For NiRuGe2 (Pmn2_1), the lattice parameter c should reach 6.2209 Å, within 0.0070 Å. The pressure needed is found with r2SCAN in GPAW 26.7.0. Calculations are available only at 0, 5, 10 and 15 GPa.

The first result, at 0 GPa, is 6.3633 Å. 5 GPa comes next and gives 6.3086 Å. It was chosen because the value so far is too high and pressure usually shortens the lattice parameters.

Through the last two results, a straight line meets the target at about 13.0 GPa, so the next run is at 15 GPa. It gives 6.2212 Å. This meets the target of 6.2209 Å within the tolerance after three runs.